Searching films that contain silicon for a target work function

Among 13 films that contain silicon, we want one whose work function comes to 4.792 eV, within 0.050 eV. Calculations run one candidate at a time with PBEsol in GPAW 26.7.0.

The table below lists the mean nearest-neighbour distance for each candidate, taken from earlier calculations.

| candidate | crystal structure | film | mean nearest-neighbour distance (Å) |
|---|---|---|---|
| WSi2(110) | I4/mmm | 9.1 Å | 2.52 |
| NiRuSiGe(001) | P2_1 | 14.1 Å | 2.37 |
| Pd2SiGe(100) | P2_1 | 14.8 Å | 2.47 |
| HfVSi(100) | P4/nmm | 3.6 Å | 2.53 |
| YMnSi(100) | P4/nmm | 5.8 Å | 2.52 |
| ZrTiSi4(010) | Amm2 | 7.2 Å | 2.49 |
| Si5Pb(110) | C2/m | 11.6 Å | 2.39 |
| YAlSi(100) | Cmcm | 8.0 Å | 2.69 |
| CoNi2Si6(001) | Immm | 17.0 Å | 2.30 |
| TiNiSi4(11-20) | R-3m | 3.6 Å | 2.30 |
| Si2GeC(11-20) | R3m | 10.0 Å | 2.02 |
| HfTiSi2(100) | Pmn2_1 | 3.7 Å | 2.52 |
| NiSi(001) | P2_13 | 4.5 Å | 2.27 |

Earlier results for films that contain silicon show that those with a larger mean nearest-neighbour distance mostly have a smaller work function, which helps choose where to look next.

1. We start with CoNi2Si6(001), which gives a work function of 4.847 eV.
2. Being too high, this points towards a larger mean nearest-neighbour distance. The candidate NiRuSiGe(001), with a mean nearest-neighbour distance of 2.37 Å, gives 4.752 eV.

The calculation for NiRuSiGe(001) gives 4.752 eV and meets the target. The search took two runs.